**A crystal among crystals of space group Fmm2 that contain tin with the target bulk modulus**

My goal was to find, among 9 crystals of space group Fmm2 that contain tin, one whose bulk modulus comes to 64.9 GPa within 0.5 GPa. I ran GFN1-xTB calculations in tblite 0.8.0 for one candidate at a time.

For each candidate, the mean nearest-neighbour distance is known from calculations done before:

| candidate | mean nearest-neighbour distance (Å) |
|---|---|
| Si2Ge4SnPb | 2.5354 |
| Si2GeSn | 2.4584 |
| Si4Ge3Sn | 2.4539 |
| SiSn3 | 2.6071 |
| Ge3Sn | 2.4974 |
| Si3Sn | 2.4389 |
| Si9Ge2Sn | 2.4253 |
| Si4GeSn3 | 2.4809 |
| Si2Ge3Sn3 | 2.5073 |

From what we already know about crystals of space group Fmm2 that contain tin, a lower bulk modulus usually comes with a larger mean nearest-neighbour distance. That guided the next pick.

I started with Si2Ge3Sn3, whose bulk modulus came out at 69.2 GPa. The result exceeded the target, and a candidate with a larger mean nearest-neighbour distance was chosen, Si2Ge4SnPb at 2.5354 Å. This gave 65.4 GPa. So this one fits, and I did not need to look further.